# Finding the biaxial strain in the (100) plane that gives Mn3Ga2Co3N2 (Pmmm) a target density of states near the Fermi level

The density of states near the Fermi level of Mn3Ga2Co3N2 (Pmmm) depends on the biaxial strain in the (100) plane, and PBEsol runs in VASP are used to find where it reaches 0.846 states/eV per atom, within 0.006 states/eV per atom. Runs are available only at the following settings: -3, -2, -1 and 0 %.

A first calculation at 0 % gives 0.895 states/eV per atom. With the first run at an end of the range and its value too high, only one direction is left to explore. The workflow continues with -2 %: 0.809 states/eV per atom.

The linear estimate from the last two runs is about -1.1 %. The run at -1 %, the closest available setting, gives 0.847 states/eV per atom. The result matches the target 0.846 states/eV per atom within the tolerance, so no further runs are needed.

The complete sequence of runs, as performed, is given in the table that follows.

<table>
<tr><th>strain (%)</th><th>DOS within 0.2 eV of the Fermi level (states/eV per atom)</th></tr>
<tr><td>0</td><td>0.895</td></tr>
<tr><td>-2</td><td>0.809</td></tr>
<tr><td>-1</td><td>0.847</td></tr>
</table>